### A search among crystals of space group Cc for a prescribed Debye temperature

Which of 8 crystals of space group Cc has a Debye temperature of 258.6 K, within 6.0 K? To answer this, the Debye temperature is calculated candidate by candidate at the PET-OMAD-S level using UPET 0.3.1. Previously computed values of the volume per atom are collected for all candidates in the following table.

```
candidate	volume per atom (Å³)
Zn2P3C2N	20.0
Sr2Hf2Pb2Bi	29.2
CdAg2SnTe3S	30.3
TiAlWSn3	20.1
Ag2HgSnTe3S	30.4
AlGaTeS2	25.0
Ga2S3	21.3
AlInS3	23.8
```

In the case of crystals of space group Cc, earlier work shows that a larger volume per atom is largely associated with a lower Debye temperature, and the search is steered accordingly.

The first candidate, Ga2S3, gives a Debye temperature of 311.0 K.

As this exceeds the target, a crystal with a larger volume per atom is chosen next: AlGaTeS2, with 25.0 Å³, which gives 256.1 K.

The target is reproduced within the tolerance, and this crystal is accordingly selected.